Target maximum zone-centre phonon frequency without LO shift: 188 cm⁻¹, within 20 cm⁻¹. Candidates: 8 crystals of three elements. Calculated one by one, PET-OMat-S, UPET 0.3.1. Earlier calculations give the volume per atom of each candidate. They are listed below.

| candidate | structure | volume per atom (Å³) |
|---|---|---|
| Zn2SeS | P3m1 | 21.90 |
| Nb3VP4 | Pmm2 | 15.55 |
| Al4InN5 | Immm | 9.40 |
| ScCoH2 | Pmmm | 9.37 |
| CdHg5Te6 | Pm | 36.96 |
| CoPdSi2 | P2_1 | 12.58 |
| CaTlF3 | cubic perovskite | 18.37 |
| Co8Si7Ge | Pm | 11.91 |

Among crystals of three elements, earlier results link a larger volume per atom to a lower maximum zone-centre phonon frequency without LO shift in most cases. The choice follows this.

1. Began with Co8Si7Ge, which gives 412 cm⁻¹.
2. Over target, so larger volume per atom next. Candidate Nb3VP4, volume per atom 15.55 Å³. Result: 411 cm⁻¹.
3. The value is too high. With a larger volume per atom of 21.90 Å³, Zn2SeS is next and gives 282 cm⁻¹.
4. Too high. Next comes CdHg5Te6, whose volume per atom is larger at 36.96 Å³. Its result is 135 cm⁻¹.

Result: none. Wanted a crystal with a volume per atom between 21.90 Å³ and 36.96 Å³. This follows from the results so far and the rule that guided the search. No remaining candidate has a value there. CdHg5Te6 was nearest, at 135 cm⁻¹.